Finding the biaxial strain in the (0001) plane that gives Ga3AlN4 (P3m1) a chosen band gap

In this part I wanted to find out at which biaxial strain in the (0001) plane the band gap of Ga3AlN4 (P3m1) reaches 3.695 eV, within 0.007 eV. To answer this I ran calculations with G0W0@PBEsol in VASP 6.6.1. The atomic positions and cell shapes come from a relaxation that I had done before with LDA. I could only run the calculations at -0.5, 0, +0.5 and +1 %.

My first run, at 0 %, gave 3.817 eV.

Since the result was too high and a single run did not show the direction, I ran a second calculation at +1 %, which gave 3.697 eV.

Because this result is within the tolerance of the target, I did not need any further runs.